Which of 13 crystals that contain sulfur has a volume per atom of 26.7 Å³, within 0.5 Å³? To answer this, SevenNet-l3i5 calculations are run in SevenNet 0.13.0 on one candidate after another.

The known values of the mean atomic mass for the candidates are collected in the following table.

```
candidate           mean atomic mass (u)
Sn3PbSeS3 (Immm)                      92
Sr2PtSO6 (C2/m)                       50
RbLaZr2S6 (P4/mmm)                    60
Li2Pd3SO8 (R-3m)                      35
Mg4TeSeS2 (Cm)                        46
ZrTiS4 (P2_12_12)                     45
K2Sr8Si3S5 (Fmm2)                     57
MgHgS2 (R3m)                          72
TiNbS4 (Cmmm)                         45
YGaCu2S4 (I-4)                        52
GeSnS2 (R-3m)                         64
Sn4SeS7 (R3m)                         65
Cd5SeS4 (R3m)                         77
```

For crystals that contain sulfur, it is known from earlier results that the mean atomic mass and the volume per atom mostly rise together: those with a higher mean atomic mass tend to have a larger volume per atom. This served as a guide in choosing. The first candidate is Li2Pd3SO8, and its volume per atom comes out as 11.6 Å³. This is too low, so a crystal with a higher mean atomic mass is tried next: Cd5SeS4, whose mean atomic mass is 77 u. It gives 26.9 Å³. This value meets the target within the tolerance, so this crystal is the one being looked for.